**Selection of a crystal by density from crystals that contain tantalum**

Among 11 crystals that contain tantalum, the search looks for a density of 10.843 g/cm³, allowing 0.200 g/cm³. Each candidate is calculated separately with PBE in CP2K.

The candidates and their known mean atomic masses:

```
candidate,structure,mean atomic mass (u)
Sc3TaO7,C222_1,38.89
TaS4,P4/mcc,61.84
TaGaC2,P6_3mc,68.67
TaIn2SbO8,Cm,55.03
Ta3C2,P6_3/mmc,113.37
Li2TaNb3In2N8,C222,50.95
TaGeSnC,P3m1,96.08
Ta4Al11Ru,C222,70.10
TaNb3P4,Pm,72.95
Ti4TaAl9Mo2,Pmmm,50.45
TaAl,WC type,103.97
```

The choice of the next candidate follows a trend from earlier results for crystals that contain tantalum: where the mean atomic mass is higher, the density is mostly higher as well.

1. The calculation for TaGeSnC comes first and yields 8.416 g/cm³.
2. Since the value is below the target, the search moves to a higher mean atomic mass. Ta3C2, at 113.37 u, yields 14.155 g/cm³.
3. Fitting a straight line to the last two points places the target near a mean atomic mass of 103.39 u. TaAl, with 103.97 u, is nearest among those left and yields 10.016 g/cm³.

Outcome: no crystal found. Taken together, the results and the search rule put the expected mean atomic mass between 103.97 u and 113.37 u. None of the candidates not yet computed falls in this interval. Closest value obtained: 10.016 g/cm³, for TaAl.